Target: in-plane stress of BaTiGe (P4/nmm) equal to 1.1 GPa within 0.1 GPa, varying biaxial strain in the (001) plane. Method PBE, code VASP. There are no runs outside -1.6, -0.8, +0.8 and +1.6 %, so intermediate settings cannot be checked.

First run, at -0.8 %: -0.6 GPa. Current result: too low. More stretching needs more tensile stress, so the correction points one way, and +1.6 % is the next run. It gives 1.1 GPa. The target was 1.1 GPa, and this result is within the tolerance, which ends the search.